### Finding a crystal with a given ionisation energy among films with (110) faces

Using GPAW with PBEsol, we calculate the ionisation energy of 14 films with (110) faces one at a time, until one reaches 5.35 eV within 0.10 eV.

From earlier calculations, the band gap of every candidate is already known:

| candidate | crystal structure | film | band gap (eV) |
|---|---|---|---|
| MoSnO4(110) | I4_1md | 4.7 Å | 2.754 |
| TlBr(110) | rock salt | 13.9 Å | 2.293 |
| Sb2AsS2(110) | C2/m | 11.0 Å | 0.280 |
| PbSe(110) | rock salt | 8.6 Å | 0.999 |
| HfSnS4(110) | – | 8 Å, S at the surface | 0.896 |
| In3As2P(110) | C222_1 | 11.4 Å | 0.958 |
| CsLi2Cl3(110) | Cmcm | 7.3 Å | 5.393 |
| NaI(110) | – | 11 Å, Na at the surface | 3.187 |
| GeSnO4(110) | I4_1md | 6.9 Å | 1.850 |
| Mg5Zn5Te6S4(110) | – | 11 Å, S at the surface | 1.514 |
| Cs2SiF6(110) | Fm-3m | 9.4 Å | 6.508 |
| NaTlGeF6(110) | F-43m | 11.7 Å | 5.103 |
| Cs2RbI3(110) | I4/mmm | 7.5 Å | 3.973 |
| KCl(110) | rock salt | 13.3 Å | 4.469 |

Guiding the search is a trend seen earlier in films with (110) faces, whose members with a larger band gap mostly show a higher ionisation energy.

A first run on Cs2SiF6(110) yields 7.86 eV. The value lies above the target. Next is TlBr(110), whose band gap of 2.293 eV is smaller, and it gives 5.29 eV. That matches the target of 5.35 eV, and the search among crystals stops here.